**Selecting from films that contain bismuth by net spin moment per atom**

Among 9 films that contain bismuth, one with a net spin moment per atom of 1.43 μB, within 0.04 μB, is sought. Candidates are calculated one at a time with PBEsol in the unnamed code. The following table gives, for each candidate, the mean nearest-neighbour distance obtained in earlier calculations.

```
candidate           crystal structure                     film  mean nearest-neighbour distance (Å)
Ti2Cr2BiSb3(10-10)                  –  14 Å, Bi at the surface                                2.715
EuIn2Bi2(10-10)                 P-3m1                    9.2 Å                                3.051
FeBi2(101)                     I4/mcm                   10.9 Å                                2.650
BiFeO3(11-20)                     R3c                    5.5 Å                                1.927
CaMnBi2(100)                   P4/nmm                    4.5 Å                                2.900
HoBi(001)                   rock salt                    6.3 Å                                3.161
Fe2BiAs3(100)                       –  10 Å, Bi at the surface                                2.361
RbFe2Bi2(101)                  I4/mmm                    3.5 Å                                2.688
Ba2FeBiO6(110)                  Fm-3m                   11.7 Å                                2.052
```

For films that contain bismuth, earlier results show that a larger mean nearest-neighbour distance mostly goes with a larger net spin moment per atom, and this guides the choice.

The first candidate is Ba2FeBiO6(110), with a net spin moment per atom of 0.30 μB. This result is too low, so a crystal with a larger mean nearest-neighbour distance is taken next: CaMnBi2(100), with a mean nearest-neighbour distance of 2.900 Å. It gives 0.99 μB. The result is too low, which points to a larger mean nearest-neighbour distance. The next candidate is therefore HoBi(001), with a mean nearest-neighbour distance of 3.161 Å, and it gives 1.87 μB. A linear estimate from the last two results places the target near a mean nearest-neighbour distance of 3.030 Å. The closest remaining candidate is EuIn2Bi2(10-10) (3.051 Å), which gives 1.41 μB. With this value inside the tolerance, the search is complete after four runs.